The question is which of 12 crystals of two elements has a volume per atom of 26.98 Å³, to within 0.70 Å³. We answer it with LDA calculations in CP2K, one candidate at a time.

For every candidate, the mean atomic mass is already known and appears in the following table.

```
candidate,mean atomic mass (u)
La5Si3 (I4/mcm),97
CO2 (C2/c),15
SiGe (I2_12_12_1),50
BAs (P6_3/mmc),43
SiGe (P1),50
La2P (I4/mmm),103
CaGa5 (P-6m2),65
In2Se3 (Pnma),93
AgS (C2/c),70
InSb2 (P6/mmm),119
GeSn (I-4m2),96
MoB (I4_1/amd),53
```

The choice follows a trend from earlier results for crystals of two elements: those with a higher mean atomic mass mostly show a larger volume per atom. The search begins with CO2, which yields 7.44 Å³. Since the result is too low, the next candidate has a higher mean atomic mass. For La5Si3 (97 u), we obtain 26.54 Å³. This crystal therefore matches the target of 26.98 Å³, and the search stops after two runs.